Which strain along [0001] under uniaxial stress gives BN (wurtzite) a band gap of 6.596 eV? The tolerance is 0.010 eV. Runs with HSE06@PBE in GPAW settle this. Before these calculations, all structures were relaxed with LDA. Runs are available only at the following settings: -3, -1.5, 0, +1.5 and +3 %.

Starting at 0 % gives a value of 6.538 eV. The result is too low. A second point is needed to find the direction. At -3 % the value is 6.695 eV. A linear estimate from the last two runs puts the target near -1.1 %. The run is made at -1.5 %, the closest setting. The result is 6.599 eV. The tolerance is met. The search is complete after three runs.